# Tuning the band gap of Bi2TeSe2 (single layer) by biaxial strain in its plane

I sought the biaxial strain in its plane at which the band gap of Bi2TeSe2 (single layer) comes to 1.293 eV with a tolerance of 0.010 eV, running RPBE+D3 calculations in GPAW at several settings. The available data are limited to the settings -1.6, -0.8, 0, +0.8 and +1.6 %.

I started the search at -0.8 %, where the value comes out as 1.224 eV. The value is below the target, and a single run does not show which way to go. A second calculation at 0 % gives 1.174 eV. From the last two runs, a linear estimate puts the target at roughly -1.90 %. At -1.6 %, the nearest available setting, the result is 1.290 eV. This lies within the tolerance of the target, so I end the search here, after three runs.